Zn2TeSe (P3m1): finding the strain along [0001] under uniaxial stress that gives the wanted minimum direct gap

This entry records a search over strain along [0001] under uniaxial stress for Zn2TeSe (P3m1). The target is a minimum direct gap of 1.179 eV, within 0.006 eV, and each run is an r2SCAN calculation in GPAW 26.7.0. The available runs cover -3.6, -2.4, -1.2 and 0 % and nothing in between.

I start at −2.4 % and get 1.156 eV. Since the result is too low and one point gives no direction, I add a run at 0 %. It gives 1.064 eV. The last step went the wrong way, so I try −3.6 %, on the other side. It gives 1.180 eV. That meets the target: at −3.6 % the value is 1.180 eV, reached after three runs.